At what biaxial strain in the (001) plane does the minimum direct gap of GaP (zinc blende) come to 1.688 eV, within 0.030 eV? This is settled by calculations with PBE+D3 in CP2K 2026.2. No settings other than -1.5, 0, +1.5 and +3 % were accessible to the calculations.

The initial run at 0 % yields 1.624 eV. This is too low, and a single run does not show which way to go, so a second run is made at +3 %. It gives 1.148 eV. Since the last step went the wrong way, the search turns to -1.5 %, which gives 1.703 eV. The result meets the target of 1.688 eV within the tolerance, so the search stops here.